### Finding a crystal with a chosen minimum direct gap among crystals of three elements

Calculations with rMGGAC in VASP 6.6.1 are used to find which of 14 crystals of three elements reaches a minimum direct gap of 0.807 eV, within 0.200 eV. We go through the candidates one by one. Before these calculations, each structure had been relaxed with HSE06.

The mean atomic mass of every candidate is known beforehand and is shown below.

\begin{tabular}{lrr}
\hline
candidate & structure & mean atomic mass (u) \\
\hline
B2AsP & P-4m2 & 32 \\
RbLiS & P4/nmm & 41 \\
MgCdS2 & P-4m2 & 50 \\
CdGeP2 & I-42d & 62 \\
GeSn4Te5 & I4 & 119 \\
MgCdTe2 & P-4m2 & 98 \\
MgCdSe2 & P-4m2 & 74 \\
B2SbAs & P-4m2 & 55 \\
RbKS & P4/nmm & 52 \\
AlGa2N3 & P3m1 & 35 \\
LaAlO3 & R-3c & 43 \\
AlBiO3 & R-3c & 57 \\
CaSiO3 & cubic perovskite & 23 \\
CsRbS & P4/nmm & 83 \\
\hline
\end{tabular}

We can make use of earlier results for crystals of three elements. In those, the mean atomic mass and the minimum direct gap mostly move in opposite directions, so a higher mean atomic mass points to a smaller minimum direct gap.

The search opens with AlGa2N3, whose minimum direct gap turns out to be 3.246 eV. The value is above the target. We therefore choose CsRbS, which has a higher mean atomic mass of 83 u, and obtain 3.008 eV. Too high. To bring the value down, we move to a higher mean atomic mass. The next candidate is GeSn4Te5 with 119 u, and it gives 0.653 eV. That is close enough to 0.807 eV, and the search ends with this crystal.